The question here is at which biaxial strain in the (001) plane the in-plane stress of Sc2GaIn3N6 (Cm) reaches 6.54 GPa, to within 0.80 GPa. We answer it with PBEsol calculations in VASP 6.6.1. We can run calculations at -2.4, -1.2, +1.2 and +2.4 % and at no other settings.

Starting at −2.4 %, the result is −9.58 GPa. The value so far is too low. Since more stretching needs more tensile stress, the next run moves to −1.2 %, which gives −4.51 GPa. A linear estimate from the last two runs gives about +1.4 %. The nearest setting we can use is +1.2 %, and it yields 3.87 GPa. On a straight line through the two most recent points, the target would be met at about +2.0 %. The closest available setting, +2.4 %, gives 6.98 GPa. That is close enough to the target of 6.54 GPa, and the search stops after four runs.